Crystals of three elements screened for a given minimum direct gap

The task was to find which of 14 crystals of three elements had a minimum direct gap of 6.13 eV, within 0.20 eV. The minimum direct gap was calculated with LAK in VASP for one candidate at a time. Structural relaxation had been carried out earlier with PBEsol, and the relaxed structures were used as given. The following table lists the mean atomic mass, already known for each candidate.

```
candidate  structure  mean atomic mass (u)
Ru4Si3Sn          R3                 75.91
Ag2GeS3       Cmc2_1                 64.09
KScO2           R-3m                 29.01
YCuO2       P6_3/mmc                 46.11
KZnAs       P6_3/mmc                 59.80
CdHg4S5          R3m                107.51
Zn3CdTe4          Cm                102.37
Al2InF9       P4/mmm                 28.31
Ca2Zn3O5         R3m                 35.63
ZnIn2O4       spinel                 51.29
MgWO4           Cmcm                 45.36
La3YO6          P3m1                 60.16
Zn4Se3O          R3m                 64.30
Zr3Si3N8          R3                 33.57
```

For crystals of three elements, earlier results had shown that the mean atomic mass and the minimum direct gap mostly moved in opposite directions, with a higher mean atomic mass giving a smaller minimum direct gap. We relied on this when choosing.

1. The search began with KZnAs. Its minimum direct gap was calculated as 1.17 eV.
2. The value fell short of the target, so the search turned to a crystal with a lower mean atomic mass, Al2InF9 at 28.31 u. The result was 6.21 eV.

That result matched 6.13 eV within the tolerance, so the search stopped after two runs.